# A screen of crystals of space group R3 for a chosen elastic constant C11

Here the aim was an elastic constant C11 of 56.56 GPa, within 10.00 GPa, among 12 crystals of space group R3. Each candidate was calculated in turn at the SevenNet-l3i5 level in SevenNet.

For each candidate, the table below lists the mean nearest-neighbour distance from earlier calculations.

\begin{tabular}{lr}
\hline
candidate & mean nearest-neighbour distance (Å) \\
\hline
Ti3GaO6 & 1.97 \\
Co3PtSi4 & 2.36 \\
Al4GaBi3O12 & 1.98 \\
Mg2GeSnS6 & 2.47 \\
ZnCuSi2O6 & 1.83 \\
AlIn6Sb7 & 2.81 \\
NaNb2CuO6 & 1.98 \\
Ti3AlO6 & 1.95 \\
Co3PtSi3Ge & 2.37 \\
Ti3InO6 & 2.00 \\
Li2TaNbS6 & 2.39 \\
ZrTiNi2O6 & 1.98 \\
\hline
\end{tabular}

Among crystals of space group R3, a larger mean nearest-neighbour distance has mostly gone with a lower elastic constant C11 in earlier results. The search was guided by this relation.

For Ti3InO6, the first candidate, the calculated elastic constant C11 is 202.53 GPa. Next, Mg2GeSnS6 was chosen for its larger mean nearest-neighbour distance of 2.47 Å, since the previous value was too high. It yields 113.65 GPa. Assuming a linear relation between the last two points, the target corresponds to a mean nearest-neighbour distance of roughly 2.77 Å. Among the candidates left, AlIn6Sb7 is closest at 2.81 Å, and it yields 56.83 GPa. Since its value matches the target of 56.56 GPa within the tolerance, this crystal is the one that was looked for.